The target for NaCuO (I4/mmm) is a mean nearest-neighbour distance of 1.991 Å, within 0.002 Å. The setting to find is the biaxial strain in the (100) plane, and PBE calculations in VASP are used for it. The available settings are -4.5, -3, -1.5 and 0 %, and no others.

Run one is at 0 % and yields 2.031 Å. The value so far is too high. Since stretching a crystal usually moves its atoms apart, the next setting to try is -1.5 %. It gives 2.017 Å. The last two runs, joined by a straight line, point to about -4.3 %. So the next run is at -4.5 %, the nearest setting available, and it gives 1.992 Å. That is within the tolerance, so the search stops here.